Selecting among single layers by net spin moment per atom

Which of 8 single layers reaches a net spin moment per atom of 0.08 μB, within 0.02 μB? Candidates are calculated one after another with LDA in FLEUR. Crystal structures were relaxed beforehand with PBEsol. The candidates and their densities of states near the Fermi level, from earlier calculations:

\begin{tabular}{lr}
\hline
candidate & DOS within 0.2 eV of the Fermi level (states/eV per atom) \\
\hline
MnS & 0.9 \\
CrSe2 & 1.0 \\
YVS6 & 0.4 \\
VSn2S6 & 0.5 \\
AlFeCl2O2 & 0.7 \\
VWTe4 & 0.8 \\
VO2 & 0.7 \\
NiO & 1.1 \\
\hline
\end{tabular}

In earlier results for single layers, the density of states near the Fermi level and the net spin moment per atom mostly rise together. A candidate with a higher density of states near the Fermi level is therefore expected to have a larger net spin moment per atom.

The first candidate is AlFeCl2O2, with a net spin moment per atom of 0.60 μB. The value is too high. YVS6, whose density of states near the Fermi level is lower at 0.4 states/eV per atom, gives 0.07 μB. This is close enough to 0.08 μB. The crystal sought has been found after two runs.